**Density of BiSbTe2 (P3m1) as a function of biaxial strain in the (0001) plane**

For BiSbTe2 (P3m1), we look for the biaxial strain in the (0001) plane at which the density equals 7.55 g/cm³ within a tolerance of 0.02 g/cm³. The answer is found by running PBE+D3(BJ) calculations in VASP 6.6.1 at several settings. Calculations in this data set can be run only at -1.2, 0, +1.2 and +2.4 %, and no intermediate settings are available.

At 0 %, the starting point, the calculation yields 7.52 g/cm³.

The value so far was too low, and since stretching a crystal usually lowers its density, the search moved to -1.2 %, which gave 7.60 g/cm³. Although the target of 7.55 g/cm³ lies between the results of -1.2 % and 0 %, which are neighbours among the available settings, neither result is within the tolerance, so no setting was found. Of the two, 0 % is closer, at 7.52 g/cm³, and a straight line through both results reaches the target near -0.5 %.